### Finding the biaxial strain in the (100) plane that gives Ga3AlAs4 (I-42m) the band gap I want

To find the biaxial strain in the (100) plane at which Ga3AlAs4 (I-42m) has a band gap of 0.745 eV (within 0.010 eV), I ran a series of PBEsol calculations with GPAW. Runs are only possible at 0, +0.5, +1 and +1.5 %, so the answer has to come from one of those settings.

The search begins at +1 %, which gives 0.603 eV.

That is too low, and since a single run does not show which way to go, a second run was made at 0 %, giving 0.746 eV.

That meets the target within the tolerance, so we can stop here.

For exactly 0.745 eV, the interpolation between runs points to roughly +0.007 %.